# Search over biaxial strain in its plane for a target film height in GaIn3Se3S (single layer)

Goal: find the biaxial strain in its plane at which GaIn3Se3S (single layer) has a film height of 5.42 Å within 0.01 Å, using r2SCAN calculations in VASP. Runs are possible only at -1.5, -0.75, 0, +0.75 and +1.5 %.

With 0 % as the starting point, the value is 5.35 Å. That is too low, and one run does not show which way to go, so a second run follows at -1.5 %. It gives 5.42 Å. The target of 5.42 Å is met within the tolerance, and the search is complete after two runs.